**Search among crystals of three elements for a target band gap**

The aim is to identify which of 12 crystals of three elements has a band gap of 6.5 eV within 0.2 eV. Candidates are calculated one after another with GLLB-SC in GPAW 26.7.0. The crystal structures used here had been relaxed beforehand with PBE.

Known values of the mean atomic mass for the candidates are collected in the table below.

```
candidate  structure  mean atomic mass (u)
Al3SbAs2        P3m1                 58.76
ZnSiCl6          R-3                 38.27
GaPO4            I-4                 27.45
CaCN2           R-3m                 20.03
Sc2AlN3       I4/mmm                 26.49
GeSnS2            Cm                 63.86
Ga2AsP          C2/m                 61.34
MgZnSe2       P6_3mc                 61.91
GaSbTe3           Cc                114.86
Zr2SnN4         Imma                 51.03
HfGeO4          Cmmm                 52.52
SnSO           P2_13                 55.59
```

Earlier results for crystals of three elements show that those with a higher mean atomic mass mostly have a smaller band gap. This is used to guide the choice of candidates. As the first candidate, Al3SbAs2 is calculated, and its band gap comes out as 1.4 eV. This result is below the target, so a crystal with a lower mean atomic mass is taken next: CaCN2, whose mean atomic mass is 20.03 u. It gives 6.6 eV. The search is complete after two runs: CaCN2 gives 6.6 eV, which meets the target of 6.5 eV.